# Crystals of three elements screened for a target minimum direct gap

The question addressed here is which of 12 crystals of three elements reaches a minimum direct gap of 0.752 eV, with a tolerance of 0.100 eV. It is answered by calculating the minimum direct gap with B3LYP in VASP, candidate by candidate. All structures used here were previously relaxed with PBE+D3(BJ). For all candidates, the mean atomic mass is available in advance, as shown below.

| candidate | structure | mean atomic mass (u) |
|---|---|---|
| Bi6TeSe5 | P3m1 | 148 |
| Bi4Sb2Te9 | C2/m | 149 |
| In4Se3S | P3m1 | 91 |
| Al4Se3S | P3m1 | 47 |
| Bi2TeSe2 | R-3m | 141 |
| MgGeO3 | P4mm | 29 |
| ZrSeS | P-3m1 | 67 |
| MgHgCl4 | P-4m2 | 61 |
| MgSnO3 | P4mm | 38 |
| Sn5Se7S3 | Cm | 83 |
| CuSbTe2 | Pnma | 110 |
| TiSn2S6 | P-3m1 | 53 |

The search is guided by earlier results for crystals of three elements: in these, a higher mean atomic mass is mostly accompanied by a smaller minimum direct gap. For the first candidate, MgGeO3, the calculation yields 4.409 eV. Too high, so Bi4Sb2Te9 is tried next, with a higher mean atomic mass of 149 u. Its result is 0.745 eV. This lies within the tolerance around the target of 0.752 eV, so this crystal is the one sought. The search required two runs.